The task is to determine the share of Na replaced by Li that brings the lattice parameter b of NaCNO (R3m) to 3.58 Å ± 0.02 Å, by calculations with PBE in VASP. Calculations are available only at 0, 33.3, 66.7 and 100 %.

A first calculation at 0 % yields 3.68 Å. A value too high at the extreme setting leaves settings on one side only. Of these, 33.3 % comes next. Its result is 3.59 Å. This is within the tolerance, and the search ends.